This brief looks among 9 crystals that contain oxygen for one with a longitudinal speed of sound of 7.19 km/s, with a tolerance of 0.10 km/s. Runs use PBEsol in the unnamed code, one candidate at a time. For each candidate, the volume per atom is already known from earlier calculations:

```
candidate           volume per atom (Å³)
Mg3ZnSn2O8 (R-3m)                  11.35
MgMnC2O6 (R-3)                      9.68
Al4SnO8 (C2/m)                     10.62
Ti2SiGeO8 (C2)                     20.47
Ca4Bi2O (I4/mmm)                   25.75
SrAlGaGe2O8 (P3)                   14.88
Ba2CuTeO6 (I4/mmm)                 13.30
Ba2TaRuO6 (Fm-3m)                  13.02
Na2Al3AgO6 (C2/c)                   9.87
```

For crystals that contain oxygen, earlier results show volume per atom and longitudinal speed of sound mostly moving in opposite directions: a larger volume per atom usually means a lower longitudinal speed of sound. I pick candidates accordingly. I start with Ba2TaRuO6, which gives 6.17 km/s. Too low. I pick Na2Al3AgO6, with a smaller volume per atom of 9.87 Å³, and get 7.21 km/s. This crystal fits the requirement. Search complete.